The aim was to find, among 11 selenium-doped crystals, one whose substitution energy is 4.768 eV to within 0.200 eV, calculating candidates one after another with SevenNet-l3i5 in SevenNet. The table below lists the change in volume per atom of each candidate, as known from earlier calculations.

| candidate | crystal structure | defect | change in volume (%) |
|---|---|---|---|
| Si2GeN4 | P2_1/m | Se-doped, cell of 28 atoms | 2.44 |
| NiPS | P2_13 | Se-doped, cell of 24 atoms | 1.26 |
| InAs | zinc blende | Se-doped, cell of 32 atoms | 0.26 |
| GeN2 | Pa-3 | Se-doped, cell of 24 atoms | 8.23 |
| BaMn2P2 | I4/mmm | Se-doped, cell of 25 atoms | 0.57 |
| Ga6PN5 | Cm | Se-doped, cell of 24 atoms | 7.37 |
| ZnGeCS | I2_12_12_1 | Se-doped, cell of 32 atoms | 1.17 |
| La3SnO3 | C2/m | Se-doped, cell of 28 atoms | 3.69 |
| AlInSbP | R3m | Se-doped, cell of 28 atoms | 1.70 |
| CaF2 | fluorite | Se-doped, cell of 24 atoms | 8.29 |
| PbClF | Pmmn | Se-doped, −2% biaxial strain in the (100) plane, cell of 24 atoms | 5.83 |

Earlier results for selenium-doped crystals show that those with a larger change in volume per atom mostly have a higher substitution energy, which guides the choice among these candidates.

1. The search began with Se-doped La3SnO3, with a result of 3.299 eV.
2. The value is below the target, and the next candidate therefore has a larger change in volume per atom. For Se-doped PbClF, with 5.83 %, the result is 4.676 eV.

This lies within the tolerance around the target of 4.768 eV, so this crystal is the one sought, found after two runs.